The objective was an effective hole mass of 1.983 mₑ, within 0.030 mₑ, from one of 14 crystals that contain potassium. Candidates were calculated one after another in VASP 6.6.1 with r2SCAN. Structural relaxation had been done separately, with PBE.

From earlier calculations, the band gap was available for every candidate:

| candidate | band gap (eV) |
|---|---|
| K6IBrO2 (P4/mmm) | 1.4 |
| K5Br4Cl (I4/mmm) | 5.0 |
| KScTi2O6 (Amm2) | 2.9 |
| K2LaLuS4 (C2/m) | 2.8 |
| Rb3K3Ag2O2 (P4mm) | 0.3 |
| KHfAsCl2 (P-6m2) | 0.8 |
| K4AgAuBi2 (C2/m) | 1.2 |
| K2NaCl3 (I4/mmm) | 5.6 |
| Rb3K3Ag2O2 (Pmmm) | 0.4 |
| KLaZr2O6 (Amm2) | 3.8 |
| KScSn2O6 (Amm2) | 1.5 |
| KScHf2O6 (Pmm2) | 3.3 |
| K8Ag2Au2BiSb3 (Cm) | 1.3 |
| K2AgBi (Cmcm) | 1.1 |

The candidates were ordered using a trend found in earlier results for crystals that contain potassium: those with a larger band gap mostly had a larger effective hole mass.

Rb3K3Ag2O2 (Pmmm) was calculated first. Its effective hole mass came out at 1.283 mₑ.

Since the value fell short of the target, KLaZr2O6 was chosen for its larger band gap of 3.8 eV. The result was 1.459 mₑ.

With the result too low, the search moved to a larger band gap: K2NaCl3 (5.6 eV), which gave 2.003 mₑ.

This crystal matched the requirement, and the search ended after three runs.